We have 8 crystals of the CdI2 type and want one whose density is 9.4 g/cm³, give or take 0.3 g/cm³. The density is calculated with PBEsol in Quantum ESPRESSO 7.5, one candidate at a time. Below is the mean atomic mass for every candidate, known before the search starts.

| candidate | mean atomic mass (u) |
|---|---|
| IrRu2 | 131.45 |
| TaRe2 | 184.46 |
| Al2Ni | 37.55 |
| Ag2O | 77.25 |
| Nb2Ge | 86.15 |
| NbMo2 | 94.94 |
| Ni2Pd | 74.60 |
| Ag2F | 78.25 |

Previous calculations on crystals of the CdI2 type show a pattern: where the mean atomic mass is higher, the density is mostly higher as well. This steers our choice.

The first candidate is Al2Ni, and it gives 4.6 g/cm³. That is too low, so we moved to a crystal with a higher mean atomic mass: Ag2F, at 78.25 u. It gives 9.0 g/cm³. From the last two points, a straight line suggests a mean atomic mass of about 81.95 u. We picked Nb2Ge, the closest remaining candidate at 86.15 u, and got 8.0 g/cm³. Contrary to the rule of thumb, Nb2Ge took us further from the target. Clearly the mean atomic mass doesn't decide everything, and the search goes on. To bring the value up to the target, we chose a crystal with a higher mean atomic mass, namely NbMo2 at 94.94 u. The result is 9.6 g/cm³. So this is the crystal we were looking for, and the search ends after four runs.